Finding the thickness of a film with (010) faces that gives Hg4TeSeS2 (Cm) a chosen band gap

I looked for the thickness of a film with (010) faces at which the band gap of Hg4TeSeS2 (Cm) reaches 0.418 eV, within 0.040 eV, by calculating it with PBEsol in Quantum ESPRESSO. Only 4.3, 6.5, 8.6 and 10.8 Å can be used as settings.

At 6.5 Å, the first calculation yields 0.751 eV. The first result exceeds the target. To find out which way to go, I made a second run at 8.6 Å and obtained 0.640 eV. Since the last step did not go far enough, I moved on to 10.8 Å and obtained 0.411 eV. This falls within the tolerance, which ends the search after three runs.